For YScTa2O8 (P2), the strain along [010] under uniaxial stress is sought at which the density equals 6.80 g/cm³ to within 0.01 g/cm³. The runs use MACE-MPA-0 in MACE 0.3.16. Calculations can be done at -1.6, -0.8, 0, +0.8 and +1.6 % and at no other setting.

The search begins at 0 %, with a result of 6.85 g/cm³. It is known that stretching a crystal usually lowers its density. With the current value too high, the search continues at +1.6 %, which yields 6.80 g/cm³. This is within the tolerance, and the search ends.